## Searching crystals of space group Amm2 for a wanted maximum zone-centre phonon frequency without LO shift

Among 13 crystals of space group Amm2, I searched for one with a maximum zone-centre phonon frequency without LO shift of 571.9 cm⁻¹, to within 20.0 cm⁻¹, calculating candidates one by one with r2SCAN in VASP.

For reference, here is the bulk modulus of every candidate from earlier calculations.

\begin{tabular}{lr}
\hline
candidate & bulk modulus (GPa) \\
\hline
AlIn3SbP3 & 64 \\
Si7Ge & 94 \\
AlGa3SbP3 & 75 \\
AlB3N4 & 314 \\
Ga4As3P & 76 \\
AlB3Sb4 & 83 \\
GaIn3Sb4 & 45 \\
Si7C & 106 \\
AlB3As4 & 112 \\
In4SbP3 & 60 \\
AlB3P4 & 134 \\
Si7Sn & 86 \\
AlIn3Sb2P2 & 58 \\
\hline
\end{tabular}

The choice is guided by earlier results for crystals of space group Amm2, where a higher bulk modulus has mostly come with a higher maximum zone-centre phonon frequency without LO shift. The first candidate is AlB3P4, and its maximum zone-centre phonon frequency without LO shift comes out as 747.4 cm⁻¹. To bring the value down I go to a lower bulk modulus: AlB3Sb4 at 83 GPa gives 583.6 cm⁻¹. The result for AlB3Sb4 is 583.6 cm⁻¹, which meets the target. In total I made two runs.